The question is at which biaxial strain in the (001) plane the density of states near the Fermi level of SiGeC (Imm2) reaches 0.120 states/eV per atom, within 0.006 states/eV per atom. Calculations with RPBE in SIESTA 5.4.2 answer it. The geometries come from a prior relaxation with PBEsol. Calculations can be performed at -2, -1, 0, +1 and +2 % and at no other setting.

Run 1: 0 %. Result: 0.078 states/eV per atom. This is below the target. A second point is needed to see the trend. It is taken at -2 % and gives 0.151 states/eV per atom. By a straight line through the last two points, the target lies near -1.2 %. -1 % is the nearest setting available. It yields 0.119 states/eV per atom. This value is within the tolerance around the target of 0.120 states/eV per atom. The search is complete after three runs.